Finding the share of N replaced by As that gives GaN (wurtzite) a chosen lattice parameter a

We look for the share of N replaced by As that brings the lattice parameter a of GaN (wurtzite) to 3.295 Å, allowing a tolerance of 0.040 Å. The calculations use PET-MAD-S 1.6 in UPET. Calculations are available only at 0, 16.7, 66.7, 83.3 and 100 %, so the answer has to be one of these settings.

The search opens with a run at 83.3 %, which gives 3.855 Å.

This is too high, and a single run does not tell us which way to move, so a second run is made at 66.7 %. It gives 3.709 Å.

Drawing a straight line through the last two results, we expect the target near 20 %. We therefore run at 16.7 %, the closest available setting, and obtain 3.319 Å.

With 3.319 Å at 16.7 %, the target of 3.295 Å is met, after three runs.